Here the target is a density of 4.053 g/cm³ for Rb2SnBr6 (Fm-3m), within 0.004 g/cm³, and the quantity we vary is the biaxial strain in the (001) plane. Calculations are done with r2SCAN in VASP. Keep in mind that calculations are available only at 0, +0.75, +1.5 and +2.25 %, so the answer has to be one of these settings.

The first run, at +2.25 %, gives 4.027 g/cm³.

So far the result is too low. Recall that stretching a crystal usually lowers its density. Following that, we try +1.5 % next and obtain 4.052 g/cm³. That is close enough to the target of 4.053 g/cm³, and the search ends after two runs.